The strain along [001] under uniaxial stress at which the volume per atom of Si4Ge5Sn (Cm) reaches 24.1 Å³, within 0.1 Å³, was sought by calculations at the PBE level with VASP. Calculations can be performed only at the following settings: 0, +1.5, +3 and +4.5 %.

A first calculation was made at 0 %, yielding 23.3 Å³.

A value that is too low has been obtained up to this point. Since stretching a crystal usually gives it more volume, the setting +3 % is selected next, and the result is 23.8 Å³.

A linear estimate from the two most recent runs gives about +4.8 %. Since +4.5 % is the nearest available setting, it was used. The result was 24.1 Å³.

The value of 24.1 Å³ at +4.5 % satisfies the target. The search was ended after three runs.

The runs are summarized below in chronological order.

| strain (%) | volume per atom (Å³) |
|---|---|
| 0 | 23.3 |
| 3 | 23.8 |
| 4.5 | 24.1 |